Finding the biaxial strain in the (010) plane that gives Mg2ZnO3 (C2/m) a desired band gap

At which biaxial strain in the (010) plane does the band gap of Mg2ZnO3 (C2/m) come to 4.88 eV, within a tolerance of 0.01 eV? To answer this, a series of HSE06@PBE calculations was run in GPAW. Before these calculations were carried out, the crystal structures had been relaxed with a different method, PBE. Calculations are available only at -3, -2, -1 and 0 %, so the answer can be given only in terms of these settings.

Starting at 0 %, the first run returns 4.65 eV. With the first run at one end of the range producing a value that was too low, only settings lying on one side were left to examine. Of these, −2 % came next, and the result was 4.81 eV.

From a straight line through the last two results, the target should be reached at about −2.9 %, and the run at the nearest available setting, −3 %, yields 4.88 eV. Since this agrees with the target of 4.88 eV within the tolerance, no further runs are needed.

Taken together, the runs of this section appear in the following table in chronological order.

| strain (%) | band gap (eV) |
|---|---|
| 0 | 4.65 |
| −2 | 4.81 |
| −3 | 4.88 |